### Which of the crystals that contain gallium has the wanted effective hole mass?

The question here is which of 15 crystals that contain gallium reaches an effective hole mass of 1.139 mₑ, give or take 0.050 mₑ. We calculated the effective hole mass one candidate at a time, using r2SCAN in the unnamed code. For the crystal structures we relied on a previous relaxation done with PBE.

From earlier calculations we already know the band gap for every candidate. These values are shown here:

```
candidate      structure  band gap (eV)
Ba2VGaO6            Pmm2           1.20
YGa5N6              P3m1           1.89
GaAlP2                Cm           1.94
Al2Ga3InN6            Cm           2.08
AlGa3In4O12           R3           2.36
Al3Ga2BN6             Cm           3.74
GaIn4P5              R3m           0.74
Al3Ga2InAs6           P1           1.20
Al5Ga4In3As12         P1           1.04
InGaZnO4             R3m           1.58
Ga2CdTe4             I-4           1.48
Zn2Ga2CdO6           R3m           0.75
Ga3As2P             Imm2           1.06
Al3GaInAs5           R3m           0.77
Sc3Ga2N5            C2/m           1.55
```

Our choice was guided by earlier results for crystals that contain gallium, where those with a larger band gap mostly also have a larger effective hole mass.

The first candidate is AlGa3In4O12, and its effective hole mass comes out as 3.103 mₑ. The result is too high. GaIn4P5, with a band gap of 0.74 eV, is a candidate with a smaller band gap, and it gives 0.163 mₑ. This is lower than we want, so we went to InGaZnO4, whose band gap of 1.58 eV is larger. We get 1.168 mₑ. So this is the crystal we were looking for.